The aim here is to find the pressure at which RuPbO3 (cubic perovskite) has a density of states at the Fermi level of 0.55 states/eV per atom, give or take 0.01 states/eV per atom. Each run uses RPBE in SIESTA. The structures used here had been relaxed beforehand with a different method, PBE. For this, the options are 0, 2.5, 5, 7.5 and 10 GPa, with nothing outside that list.

First up is 5 GPa, giving 0.49 states/eV per atom. This is too low, and the right direction is not yet known. At 7.5 GPa, the second run gives 0.52 states/eV per atom. The last two runs, joined by a straight line, suggest about 10.0 GPa. At 10 GPa, the nearest setting on offer, the result is 0.55 states/eV per atom. That falls within tolerance, which finishes the search in three runs.